# Crystals of space group P4/mmm: search by formation energy

Which of the 16 crystals of space group P4/mmm has a formation energy of −1.8878 eV/atom, to within 0.1000 eV/atom? Calculations with PBEsol in GPAW answer this, taking one candidate at a time. Known mean nearest-neighbour distance of the candidates (earlier calculations):

```
candidate  mean nearest-neighbour distance (Å)
Sr2NbSnO6                                2.184
BaAl2SnO6                                2.015
TiAl                                     2.796
TaSnPb2O6                                2.179
GaAuRe2                                  2.643
MgCdO2                                   2.257
Li6BiSb                                  2.845
LaMnAg2                                  2.875
Ta3Ru5W2                                 2.705
CdFeO2                                   2.059
NiWSi2                                   2.546
CsKNa2                                   4.148
CsCd4P3                                  2.768
Mn2ZnAu                                  2.632
NiW                                      2.630
Ca2FeCuO4                                2.044
```

Rule from earlier results, limited to crystals of space group P4/mmm: a larger mean nearest-neighbour distance mostly goes with a higher formation energy. This rule guides the choice.

Starting with CdFeO2, the calculated formation energy is −0.9020 eV/atom. Since the value lies above the target, BaAl2SnO6 is chosen for its smaller mean nearest-neighbour distance of 2.015 Å. It yields −2.2875 eV/atom. The value is below the target, which calls for a larger mean nearest-neighbour distance. Ca2FeCuO4, at 2.044 Å, gives −1.9194 eV/atom. This crystal is the one sought, and the search ends after three runs.